This section follows a search for the thickness of a film with (101) faces that gives PtRh (P4/mmm) a density of states near the Fermi level of 1.910 states/eV per atom, within 0.001 states/eV per atom, the density of states near the Fermi level being calculated with PBE in CP2K. Only the settings 6.8, 11.3, 15.8 and 20.3 Å are open to calculation, which means that the value in question has to be located within this fixed set.

Starting at 11.3 Å, one obtains 1.913 states/eV per atom. The value is above the target, and a single run leaves open which way to go. A further run is therefore made at 6.8 Å, with the result 2.238 states/eV per atom. The last step went the wrong way, so the next run is made on the other side, at 15.8 Å. It gives 1.911 states/eV per atom. The value is within the tolerance, so the search stops at this point.